The aim is a volume per atom of 19.95 Å³ for Ta (bcc), within 0.08 Å³, and the setting to vary is the isotropic strain. Each run is a PBE calculation in the unnamed plane-wave code. My calculations are limited to the following settings: 0, +2.04, +2.91 and +3.24 %.

My first calculation is at 0 %. It gives 18.31 Å³. I have a value that is too low. Because a stretched lattice has more volume per atom, the next setting to try is +2.04 %, and it yields 19.45 Å³. Drawing a straight line through the last two results, I expect the target near +2.93 %. I take the closest available setting, +2.91 %, and get 19.95 Å³. That meets the target 19.95 Å³ within the tolerance, and I stop.